This report covers a search for the share of Al replaced by Ga that gives Hf4ZnAl6Ag (C2/m) a lattice parameter c of 9.0687 Å within 0.0040 Å, based on PET-OMAD-S calculations in UPET. The available settings are limited to 0, 33.3, 66.7, 83.3 and 100 %, and no runs are possible in between.

Run 1 at 33.3 %: 9.0957 Å. Since the value is too high and one run does not show the trend, the next run is at 66.7 %. Result: 9.0817 Å. Fitting a straight line to the last two results puts the target near 98 %. A run at 100 %, the nearest available setting, yields 9.0690 Å. This agrees with the target within tolerance, which ends the search.